Using UPET with PET-OMAD-S, we calculate the Debye temperature of one candidate at a time until one of the 9 crystals of three elements comes within 20.00 K of 140.20 K.

For each candidate, the mean nearest-neighbour distance is known from previous calculations. We list these values first.

| candidate | structure | mean nearest-neighbour distance (Å) |
|---|---|---|
| YPO4 | I4_1/amd | 1.676 |
| Na3SbSe4 | I-43m | 2.708 |
| LaNi2P2 | I4/mmm | 2.438 |
| SrIn2H2 | P-3m1 | 2.080 |
| Mg5Se4S | I-4m2 | 2.536 |
| Y3InC | Pm-3m | 2.634 |
| CsLi3S2 | P-3m1 | 2.484 |
| GaB2P3 | P3m1 | 2.019 |
| Ga7AsN6 | R3m | 1.975 |

Among crystals of three elements, a larger mean nearest-neighbour distance has mostly gone with a lower Debye temperature in earlier results. This tells us where to look first.

The first candidate is Y3InC, and its Debye temperature comes out as 381.22 K. That is too high, so we turn to a crystal with a larger mean nearest-neighbour distance: Na3SbSe4, with 2.708 Å. It gives 147.52 K. This crystal is the one we were looking for, since its result lies within the tolerance of the target.